We determine the strain along [0001] under uniaxial stress for which the uniaxial stress of Ge3N4 (P6_3/m) equals -8.404 GPa within 0.800 GPa, and we do so by running PET-MAD-S 1.6 calculations in UPET 0.3.1. Only the settings -2, -1, +1 and +2 % are open to us for calculations.

The search starts at -1 %, where the result is -4.035 GPa.

So far the result is too high. We know that more stretching needs more tensile stress. This points to -2 %, which yields -8.162 GPa. Since the value is within the tolerance, the search ends.